For Sr2HfSnO6 (Fm-3m), we want the pressure that gives a volume per atom of 13.32 Å³ within 0.02 Å³. Calculations with r2SCAN in VASP 6.6.1 settle this. Runs are possible only at the following settings: 0, 2, 4 and 6 GPa.

The search begins with a run at 6 GPa, which gives 13.19 Å³. So far the result is too low, and pressure lowers the volume per atom. That points to 2 GPa as the next setting. It gives 13.46 Å³. A straight line through the two latest results hits the target at about 4.1 GPa. The closest setting is 4 GPa, with a result of 13.32 Å³. That is close enough to the target of 13.32 Å³, and the search stops.